In this exercise, the maximum zone-centre phonon frequency without LO shift of 9 crystals of space group P6_3/mmc that contain arsenic is calculated candidate by candidate with PBEsol in the unnamed plane-wave code, until one is found at 275.7 cm⁻¹ within 6.0 cm⁻¹. Earlier work has established the mean nearest-neighbour distance of all candidates. The values are as follows.

```
candidate   mean nearest-neighbour distance (Å)
Nb2AsC                                    2.323
CeNiAs                                    2.571
MoAs                                      2.532
CaCuAs                                    2.618
SrIrAs                                    2.700
Ba2Mn2As2O                                2.455
ZrAs                                      2.678
Na3As                                     2.937
LiGaAs                                    2.690
```

Among crystals of space group P6_3/mmc that contain arsenic, a larger mean nearest-neighbour distance has mostly gone together with a lower maximum zone-centre phonon frequency without LO shift in earlier results. We use this tendency to choose among the candidates.

The first calculation, for ZrAs, yields a maximum zone-centre phonon frequency without LO shift of 269.5 cm⁻¹. This is too low, so a crystal with a smaller mean nearest-neighbour distance is taken next: CaCuAs, with a mean nearest-neighbour distance of 2.618 Å. It gives 244.2 cm⁻¹. The result for CaCuAs does not follow the expected tendency, moving away from the target. We conclude that the mean nearest-neighbour distance is not all that counts and carry on. As the result is too low, we proceed to CeNiAs, whose mean nearest-neighbour distance of 2.571 Å is smaller. The calculation gives 272.8 cm⁻¹. The value is within the tolerance of the target, and this crystal is the one sought.